# Search over the share of Cl replaced by F for a target mean nearest-neighbour distance in ZrCl2 (single layer)

At which share of Cl replaced by F does ZrCl2 (single layer) attain a mean nearest-neighbour distance of 2.6064 Å (tolerance 0.0200 Å)? This is addressed with PET-MAD-S 1.6+D3(BJ) calculations performed in UPET 0.3.1. Calculations are available only at the following settings: 0, 33.3, 66.7, 83.3 and 100 %.

The first run, at 100 %, gives 2.2458 Å. With the first result, obtained at the end of the range, lying below the target, the remaining candidates all lie on one side. 83.3 % follows and yields 2.2870 Å. Proceeding in the same direction to 66.7 % gives 2.3254 Å. Since the previous step was too small, the next setting is 33.3 %, with 2.4042 Å. The step went the right way but fell short. A run further on, at 0 %, yields 2.6061 Å. Result: 0 %, giving 2.6061 Å (target 2.6064 Å). Total: five runs.